The task is to find a crystal with an electron affinity of 4.018 eV, within 0.100 eV, among 12 sheets that contain chlorine. Each candidate is calculated separately with rev-vdW-DF2 in VASP 6.6.1. The table below lists the band gap of each candidate, as known from earlier calculations.

```
candidate          form  band gap (eV)
NiCl2O8        2 layers           1.45
Ni2BrCl3       2 layers           0.64
CdCoCl4    single layer           0.37
Zn3CdCl8       2 layers           3.99
CdSiCl6    single layer           3.72
In2SbCl    single layer           0.92
CrCl3      single layer           1.77
TiNiCl6        2 layers           1.19
NiCl2      single layer           0.96
WCl2O2         2 layers           1.88
AlCl3          2 layers           5.27
AlClO          2 layers           5.72
```

Among sheets that contain chlorine, a larger band gap has in earlier results mostly gone together with a smaller electron affinity. The search draws on this tendency.

The first candidate is CdCoCl4. Its electron affinity comes out as 6.265 eV. Too high a result points to a crystal with a larger band gap. The choice is CdSiCl6, with 3.72 eV. It yields 3.987 eV. The tolerance is satisfied. The search ends with this crystal.